# Al6As5P (Pm): reaching a target mean nearest-neighbour distance by varying the biaxial strain in the (001) plane

The aim is a mean nearest-neighbour distance of 2.391 Å for Al6As5P (Pm), within 0.003 Å, by changing the biaxial strain in the (001) plane. Each setting was calculated with PBEsol, using VASP. Since the calculations can only be done at -4.5, -3, -1.5 and 0 %, the question really comes down to which of these settings gets closest.

At 0 %, the starting point, the result is 2.429 Å.

The current result is too high, and stretching a crystal usually moves its atoms apart. Putting those two together, the next setting to try was -1.5 %. It gave 2.411 Å.

Drawing a straight line through the last two results puts the target at roughly -3.2 %. The closest setting I could use is -3 %, and it gives 2.392 Å.

Since this is within the tolerance, the search is finished, with three runs in total.

For reference, here is every run in the order it was done.

| strain (%) | mean nearest-neighbour distance (Å) |
|---|---|
| 0 | 2.429 |
| -1.5 | 2.411 |
| -3 | 2.392 |